It was to be determined which of 12 crystals of space group P-4m2 that contain bismuth has a formation energy of -0.519 eV/atom within 0.040 eV/atom. Candidates were calculated one after the other using VASP at the PBE level.

For each candidate, the volume per atom was determined in earlier calculations. These values are listed in the following table.

\begin{tabular}{lr}
\hline
candidate & volume per atom (Å³) \\
\hline
Tb4Ni3Bi8 & 25.9 \\
Ga6BiSbAs4 & 26.3 \\
Ho4Mn3Bi6Sb2 & 26.5 \\
In4BiSb3 & 37.5 \\
Al2Ga4Bi3P3 & 26.5 \\
Al6BiSb5 & 30.7 \\
Ba3Cd2Bi3 & 39.7 \\
DyLuPt2Bi2 & 25.4 \\
Al2BiSb & 31.7 \\
BiSbO4 & 13.3 \\
In6BiSb5 & 37.1 \\
Al2BiAs & 28.0 \\
\hline
\end{tabular}

The selection is guided by earlier results for crystals of space group P-4m2 that contain bismuth, in which a larger volume per atom mostly went with a higher formation energy.

The calculations began with In6BiSb5, whose formation energy came out as -0.100 eV/atom. Since the last result was too high, a candidate with a smaller volume per atom was taken. For Al2BiAs (28.0 Å³), -0.153 eV/atom was obtained. A result above the target was obtained, so DyLuPt2Bi2 was selected, having a smaller volume per atom of 25.4 Å³. The calculation gave -0.982 eV/atom. Since the last result was too low, a candidate with a larger volume per atom was taken. For Al2Ga4Bi3P3 (26.5 Å³), -0.112 eV/atom was obtained. The value exceeds the target. Accordingly, Tb4Ni3Bi8, whose volume per atom is smaller at 25.9 Å³, was calculated next and yielded -0.489 eV/atom. This crystal is therefore the one that was sought, and the search is ended.